At which biaxial strain in the (001) plane does the volume per atom of Nb (bcc) reach 17.37 Å³ within 0.02 Å³? Determined by calculations with PBEsol in the unnamed plane-wave code. The available settings are limited to -1.5, -0.75, 0, +0.75 and +1.5 %.

At 0 %: 17.48 Å³. It is known that stretching a crystal usually gives it more volume. With the value too high, this favours -0.75 %, which gives 17.36 Å³. The search is complete after two runs, as this result lies within tolerance.